### Finding the right biaxial strain in the plane normal to [001] for a target energy above the undeformed crystal of GaN (zinc blende)

Using r2SCAN in the unnamed plane-wave code, we search for the biaxial strain in the plane normal to [001] that gives GaN (zinc blende) an energy above the undeformed crystal of 7.8 meV/atom, within a tolerance of 0.9 meV/atom. Calculations can be done at -3, -2.5, -2, -1.5, -1 and -0.5 % and at no other settings.

Our first calculation is at -0.5 %, and it gives 0.5 meV/atom. We are too low at the moment. Recall that the energy rises as the crystal is deformed further. Following that, we try -1 % next, which gives 2.0 meV/atom. That step went the right way but not far enough, so we go further, to -2 %. It gives 8.1 meV/atom. This is within the tolerance, and no further runs are needed.